**Which of the crystals that contain nitrogen reaches the wanted band gap**

The question here is which of 12 crystals that contain nitrogen has a band gap of 1.24 eV, within 0.06 eV. The band gap is calculated for one candidate at a time with RPBE in VASP. Before these calculations, the crystal structures had been relaxed with a different method, PBEsol.

For all candidates the mean atomic mass is known in advance, as the following table shows.

```
candidate         mean atomic mass (u)
MgSiN2 (Pna2_1)                  20.10
Mo2N (R-3m)                      68.64
Ge2SnN4 (P2_1/m)                 45.71
Y6ScGaN8 (C2/m)                  47.51
TaN (P-62m)                      97.48
AlIn2P2N (P3m1)                  55.43
WMoN2 (Pmm2)                     76.95
GaSbPN (Pm)                      59.12
GaInN2 (P3m1)                    53.14
ScInN2 (C2/m)                    46.95
Ta3N5 (Cmcm)                     76.61
InAlN2 (Pmc2_1)                  42.45
```

The choice is guided by earlier results for crystals that contain nitrogen, where the band gap is mostly smaller when the mean atomic mass is higher.

Beginning with AlIn2P2N, the workflow obtains a band gap of 0.00 eV. With the last result too low, InAlN2 is chosen next for its lower mean atomic mass of 42.45 u. Its calculation gives 1.44 eV. A straight line through the last two results puts the target at a mean atomic mass of about 44.25 u. Of the remaining candidates, Ge2SnN4 comes closest with 45.71 u, and it gives 1.25 eV. Since the result lies within the tolerance around the target of 1.24 eV, this crystal is the one sought, and the search is complete.